### Which of the crystals that contain bromine has the wanted mean nearest-neighbour distance

Which of these 14 crystals that contain bromine reaches a mean nearest-neighbour distance of 2.095 Å within 0.030 Å? Running them in turn with rev-vdW-DF2 in VASP.

Known mean atomic mass for each candidate:

| candidate | structure | mean atomic mass (u) |
|---|---|---|
| AlInPBr | P4mm | 63.2 |
| CrBrO | Pmmn | 49.3 |
| Cd2Si2As3Br3 | Cm | 74.5 |
| NbSbBr | P-6m2 | 98.2 |
| GaSeBr7 | Pc | 78.7 |
| Co2PBr | P3m1 | 57.2 |
| CrCoBr3Cl3 | R3 | 57.1 |
| PbBr2 | P6_3mc | 122.3 |
| VNiBr2N2 | P-6m2 | 49.6 |
| HgBr2 | P4_2/nmc | 120.1 |
| Be2Br3Cl | Cm | 48.9 |
| Cu2ReBr6 | R-3 | 88.1 |
| BiBr | C2/m | 144.4 |
| CrBr2 | CdI2 type | 70.6 |

We pick using a trend seen before in crystals that contain bromine. Those with a higher mean atomic mass mostly have a larger mean nearest-neighbour distance. The trend is not assumed beyond crystals that contain bromine. Run 1 is PbBr2. Its mean nearest-neighbour distance comes out at 3.058 Å. The value is too high. With a lower mean atomic mass of 49.3 u, CrBrO is next and gives 2.140 Å. Over target, so lower mean atomic mass next. Candidate Be2Br3Cl, mean atomic mass 48.9 u. Result: 2.116 Å. This is the one. We stop here.